Among 13 crystals that contain indium, one with a band gap of 0.715 eV, within 0.100 eV, is to be found. Candidates are calculated one by one with HSE06@PBE in GPAW. A relaxation with PBEsol preceded these calculations and provided the crystal structures. The table below lists the candidates with their mean atomic mass, which is already known.

| candidate | mean atomic mass (u) |
|---|---|
| AlInS3 (R32) | 48 |
| In2HgTe4 (I-4) | 134 |
| NbInGe2O6 (P4/mmm) | 45 |
| AlGa2InAs3P (Pm) | 67 |
| Y2GaInO6 (R3) | 46 |
| In2AsP (R3m) | 84 |
| MgInS2I (P2/m) | 66 |
| AlInO3 (R32) | 38 |
| Al2Ga3In3As8 (Pm) | 75 |
| Al2In3SbAs4 (Cm) | 82 |
| InSe (Pnnm) | 97 |
| AlIn5P6 (P-4m2) | 66 |
| Zn2GaInO5 (P6_3/mmc) | 44 |

We can be guided by a trend seen before in crystals that contain indium: those with a higher mean atomic mass mostly have a smaller band gap. We start with AlInO3. The calculation gives 4.232 eV. Since the value is too high, we look for a higher mean atomic mass. InSe, at 97 u, gives 0.780 eV. This is the crystal we were looking for, so the search ends after two runs.